The aim is to find the biaxial strain in the (0001) plane for which ZnCdO2 (P3m1) has an in-plane stress of −2.453 GPa, with a tolerance of 0.300 GPa. Each run is a calculation with PET-OMAD-S in UPET 0.3.1. Results can be looked up for the settings -2.4, -1.2, +1.2 and +2.4 %, but not for any intermediate setting.

At −1.2 %, the first run gives −1.713 GPa. Given that the value is too high and that more stretching needs more tensile stress, the appropriate next setting is −2.4 %. It yields −3.303 GPa. The target of −2.453 GPa lies between the results for −2.4 % and −1.2 %, two neighbouring settings, and neither comes close enough. The best available is −1.2 % at −1.713 GPa. Interpolating linearly between them puts the target at roughly −1.8 %.